## Solving for biaxial strain in the (100) plane at a prescribed density of ZrTiPb2O6 (P4mm)

Target: a density of 8.098 g/cm³ within 0.020 g/cm³ for ZrTiPb2O6 (P4mm). Variable: biaxial strain in the (100) plane. Calculations: PET-MAD-S 1.6+D3(BJ), UPET. The admissible settings are -3, -2, -1 and 0 %, and no others.

At -3 %, the first run gives 8.278 g/cm³.

Result so far: too high. Known relation: stretching a crystal usually lowers its density. Next setting accordingly: -1 %. Value: 8.060 g/cm³.

Between -3 % and -1 % the result crosses the target. Run at -2 %: 8.168 g/cm³.

No setting meets the target. The neighbouring settings -2 % and -1 % give results on either side of 8.098 g/cm³, but neither lies within the tolerance. The closer is -1 %, with 8.060 g/cm³. Linear interpolation between the two results reaches the target at about -1.4 %.